# Crystals of four elements: screening by minimum direct gap

The aim is to find, among 8 crystals of four elements, one with a minimum direct gap of 1.148 eV (tolerance 0.100 eV). Candidates are calculated one by one using rMGGAC in VASP. The crystal structures had been relaxed beforehand with r2SCAN, not with the method used for these calculations. Known values of mean atomic mass for all candidates:

| candidate | structure | mean atomic mass (u) |
|---|---|---|
| Y2CuPSe2 | I-4m2 | 71.7 |
| Zr2SiGeO8 | I-4m2 | 34.3 |
| BeAl2SiN4 | I-42m | 18.4 |
| GaCuHg2S4 | I-4 | 82.8 |
| BeAl2SiAs4 | I-42m | 48.8 |
| In4SbAsP2 | I-42m | 89.7 |
| Ga4SbAsP2 | I-42m | 67.2 |
| Al2CuPSe2 | I-4m2 | 51.1 |

For crystals of four elements, earlier results link a higher mean atomic mass to a smaller minimum direct gap in most cases, so candidates were chosen with this in mind. The search begins with BeAl2SiAs4, whose minimum direct gap comes out at 1.934 eV. Too high. Moving to a higher mean atomic mass, the search takes Ga4SbAsP2, at 67.2 u, which returns 1.548 eV. Draw a straight line through the last two results. It reaches the target near a mean atomic mass of 86.3 u. The closest remaining candidate is In4SbAsP2 (89.7 u), and it gives 1.152 eV. As this is close enough to the target of 1.148 eV, no further crystals were examined.